At which pressure does ZrNi2Si2 (I4/mmm) reach a volume per atom of 13.360 Å³, within 0.040 Å³? We settle this with PBEsol calculations done in VASP 6.6.1. The setup allows runs at 0, 2.5, 5 and 7.5 GPa only, and nothing in between.

At 0 GPa, the starting point, the result is 13.422 Å³. Our current value was too high. Physics helps here: pressure lowers the volume per atom. That fixes the side of the next setting, 5 GPa, and the run there gave 13.082 Å³.

We now know the target falls between 0 GPa and 5 GPa. The run at 2.5 GPa, inside that range, gives 13.247 Å³. The search ends without a match. The target, 13.360 Å³, falls between the results for the neighbouring settings 0 GPa and 2.5 GPa, and both lie outside the tolerance. We report 0 GPa, with 13.422 Å³, as the closest. A linear interpolation suggests the target would be reached at about 0.9 GPa.